The aim is to determine the pressure for which MgCdSeS (P3m1) attains an isotopically pure lattice thermal conductivity at 300 K of 4.87 W/(m K), within a tolerance of 0.30 W/(m K). The calculations are carried out in UPET with PET-OMAD-S. Calculations are available only at the following settings: 0, 1.5, 3 and 6 GPa.

Starting at 0 GPa, the value obtained is 8.17 W/(m K). At the extreme setting used first, the value was too high. This leaves only the settings on one side to be tried. The run at 1.5 GPa gives 6.70 W/(m K). Linear estimation from the two latest results suggests a setting of about 3.4 GPa. The nearest one available, 3 GPa, returns 5.01 W/(m K). This value meets the target of 4.87 W/(m K) within the tolerance, which concludes the search.

Each of the preceding runs appears below, listed in the order of calculation.

| pressure (GPa) | lattice thermal conductivity at 300 K, single isotopes (W/(m K)) |
|---|---|
| 0 | 8.17 |
| 1.5 | 6.70 |
| 3 | 5.01 |